# Which share of Ba replaced by Sr gives Ba2ZrSnO6 (P4/mmm) the wanted band gap

At which share of Ba replaced by Sr does the band gap of Ba2ZrSnO6 (P4/mmm) reach 2.48 eV, within 0.02 eV? We answer this with WC calculations in SIESTA. Before these calculations, we relax all crystal structures with PBEsol. Only the settings 0, 25, 50, 75 and 100 % are available for runs.

The first run, at 25 %, gives 2.23 eV. To find the direction after a result below the target, we run at 0 % and obtain 2.15 eV. The result moves away from the target, so we reverse the direction and run at 50 %, obtaining 2.34 eV. We keep the direction and extend the step to 75 %. The result is 2.41 eV. From a linear estimate on the last two points, the target lies at about 100 %. The run at the nearest setting, 100 %, gives 2.49 eV. This lies within the tolerance of the target, so the search ends here.